Question: which biaxial strain in the (0001) plane gives Pt3Se2S4 (P-3m1) a volume per atom of 20.15 Å³, to within 0.01 Å³? Runs with the unnamed plane-wave code at the rVV10 level settle it. The calculations are limited to -1.5, 0, +1.5 and +3 %.

The run at 0 % comes first and gives 20.06 Å³.

Because stretching a crystal usually gives it more volume, a result that is too low points to +1.5 %. That run gives 20.15 Å³.

This lies close enough to the target of 20.15 Å³, and the search is complete after two runs.